Target: a mean nearest-neighbour distance of 2.9369 Å for ScSe (rock salt), within 0.0200 Å. Variable: share of Sc replaced by Pb. Method: PBE in GPAW 26.7.0. Runs are available only at 0, 25, 50, 75 and 100 %.

First run, at 0 %: 2.7351 Å. The first run used the setting at one end of the range, and its value came out too low. That leaves only the settings on one side, so 25 % is tried next. It gives 2.8424 Å. By a linear estimate the target lies at about 47 %. The next run is at the nearest available setting, 50 %: 2.9373 Å. The target is 2.9369 Å, and this result is within tolerance. The search ends after three runs.

Complete run log, in sequence:

| share replaced (%) | mean nearest-neighbour distance (Å) |
|---|---|
| 0 | 2.7351 |
| 25 | 2.8424 |
| 50 | 2.9373 |